Looking among crystals that contain gallium for one with a given estimated Vickers hardness

Here the task is to pick, out of 11 crystals that contain gallium, one whose estimated Vickers hardness is 8.2 GPa, within 0.3 GPa. Each candidate is run separately with SevenNet-l3i5 in SevenNet.

From earlier calculations, the bulk modulus of each candidate is already known:

| candidate | structure | bulk modulus (GPa) |
|---|---|---|
| AlGa4As4N | I-4m2 | 66.32 |
| GaIn3Sb2P2 | R3m | 41.54 |
| AlGaIn2Sb4 | P-4m2 | 35.73 |
| Al2Ga4PN5 | P1 | 140.71 |
| Ga5AsP4 | R3m | 69.07 |
| AlGa3In2Sb3As3 | P1 | 47.70 |
| Al5GaSb5As | Pm | 47.74 |
| Al2Ga2AsP3 | Fmm2 | 76.59 |
| AlGa2P3 | I-4m2 | 78.06 |
| Ga3In2Sb5 | C2 | 31.12 |
| AlGa3In2N6 | P31m | 156.32 |

The choice is guided by a trend seen in earlier results for crystals that contain gallium: a higher bulk modulus mostly goes with a higher estimated Vickers hardness.

Starting with Al2Ga2AsP3, the result is 5.7 GPa. To bring the value up, Al2Ga4PN5 is next, as its bulk modulus is higher (140.71 GPa). The result is 10.5 GPa. That is too high, so a crystal with a lower bulk modulus comes next: AlGa2P3, whose bulk modulus is 78.06 GPa. It gives 6.0 GPa. After three runs, I have to report no hit. The guiding rule, together with what the runs gave, puts the bulk modulus of the wanted crystal between 78.06 GPa and 140.71 GPa, with 8.2 GPa as the aim. No candidate left untried falls there. Nearest was AlGa2P3, with 6.0 GPa.